Which of 17 crystals that contain lanthanum has a volume per atom of 14.13 Å³, within 0.80 Å³? We calculate the volume per atom one candidate at a time with PBE in the unnamed plane-wave code. For each candidate, the mean atomic mass is already known:

| candidate | mean atomic mass (u) |
|---|---|
| La2Y2O (I4/mmm) | 94.3 |
| LaSc2F (P6/mmm) | 62.0 |
| LaPSe4 (P-6m2) | 81.0 |
| LaBr3 (Cu3Au type) | 94.7 |
| LaNbN3 (R3c) | 54.8 |
| LaO4 (P6/mmm) | 40.6 |
| LaTa2GeN3 (P1) | 87.9 |
| La3RuN4 (P4mm) | 71.7 |
| La2TaO2 (P4/mmm) | 98.2 |
| La2Zr2O (P4/mmm) | 95.3 |
| La5O (P6/mmm) | 118.4 |
| La2O3 (P-3m1) | 65.2 |
| LaO4 (P-4m2) | 40.6 |
| LaRuPO (P4/nmm) | 71.7 |
| La3O2 (Pm-3m) | 89.7 |
| LaAl2Cl (P6/mmm) | 57.1 |
| La2Zr2O (P6/mmm) | 95.3 |

Earlier results on crystals that contain lanthanum guide the search. In that group, crystals whose mean atomic mass is higher mostly have a larger volume per atom. A first calculation for LaAl2Cl yields 27.34 Å³. The value lies above the target, so the next candidate has a lower mean atomic mass: LaO4 (P6/mmm) at 40.6 u, giving 11.89 Å³. Too low, so we turn to a higher mean atomic mass and pick LaNbN3 (54.8 u). The result is 13.67 Å³. The result satisfies the target 14.13 Å³, so the search ends here. It takes three runs.